Using SIESTA with AM05, the workflow calculates the Fermi velocity of 13 crystals of space group P-3m1 one by one until it finds a value of 4.5 ×10⁵ m/s, within 0.3 ×10⁵ m/s.

The following table gives the volume per atom of the candidates, taken from calculations made earlier.

```
candidate,volume per atom (Å³)
Fe2Pt,12.92
In3Ag,23.23
AgAu3,16.90
Ni2Pt,12.19
Cu2Pt,12.73
NiRu2,12.52
NiCuSb2,18.05
NbMoN2,10.19
TaMoN2,10.19
AgSn3,24.17
Al3Ag,16.03
CrMoN2,8.87
Pd2Pt,14.51
```

Earlier results for crystals of space group P-3m1 indicate that a larger volume per atom mostly goes with a higher Fermi velocity, and the workflow uses this to choose among the candidates.

The first calculation, for Cu2Pt, yields 8.4 ×10⁵ m/s.

Since the result lies above the target, a crystal with a smaller volume per atom is taken next: CrMoN2, at 8.87 Å³, which gives 4.6 ×10⁵ m/s.

This crystal is therefore the one the search was looking for, and the search ends after two runs.